The task is to pick from 12 niobium-doped crystals that contain oxygen one whose change in volume per atom is 3.0 %, to within 0.2 %. I run r2SCAN+rVV10 calculations in the unnamed plane-wave code for one candidate after another. From earlier calculations, the candidates have the following distances to the site's neighbours.

```
candidate  crystal structure                      defect  mean distance to neighbours (Å)
LaVO4                 P2_1/c  Nb-doped, cell of 24 atoms                            1.850
PbO2                    Pa-3  Nb-doped, cell of 48 atoms                            2.011
Bi2SeO2               I4/mmm  Nb-doped, cell of 25 atoms                            2.105
Sr3V2O8                 R-3m  Nb-doped, cell of 26 atoms                            1.832
IrO2                P4_2/mnm  Nb-doped, cell of 24 atoms                            1.979
Y2O3                    C2/m  Nb-doped, cell of 30 atoms                            2.298
CaMo2PbO8                I-4  Nb-doped, cell of 24 atoms                            1.866
Si2N2O                Cmc2_1  Nb-doped, cell of 40 atoms                            1.962
MnSnO3                   R-3  Nb-doped, cell of 40 atoms                            2.060
TiNiO3                   R-3  Nb-doped, cell of 40 atoms                            2.009
ZnSnO3                   R-3  Nb-doped, cell of 40 atoms                            2.018
Ta2VO6              P4_2/mnm  Nb-doped, cell of 36 atoms                            2.107
```

I choose using a trend from earlier results for niobium-doped crystals that contain oxygen: where the distance to the site's neighbours is larger, the change in volume per atom is mostly smaller.

For Nb-doped MnSnO3, my first candidate, I obtain -0.1 %. To bring the value up I need a smaller distance to the site's neighbours, so I calculate Nb-doped LaVO4 (1.850 Å) and find 1.7 %. Too low. I move to a smaller distance to the site's neighbours and choose Nb-doped Sr3V2O8 (1.832 Å), which gives 2.9 %. This crystal is the answer, and I need no further candidates.